The aim here is to find the share of As replaced by Sb at which the lattice parameter a of Al2GaAs2P (Cm) reaches 13.39 Å within 0.04 Å, using PBEsol calculations in the unnamed plane-wave code. Runs are available at 0, 25, 50, 75 and 100 % and at no other settings, which means the setting in question can only be one of these.

Starting at 100 %, the calculation gives 13.85 Å.

With the first run placed at an extreme setting and its result too high, the remaining choices all lay on one side of it. The search therefore continued with 50 %, and the result there was 13.49 Å.

From a straight line through the last two runs, the target should be reached at about 36 %. The next run is therefore made at 25 %, the nearest setting available, and gives 13.31 Å.

The search ended without a setting inside the tolerance. Between the neighbouring settings 25 % and 50 %, the results bracket 13.39 Å, yet both miss it by too much. The closest is 25 % with 13.31 Å, while linear interpolation places the target near 36 %.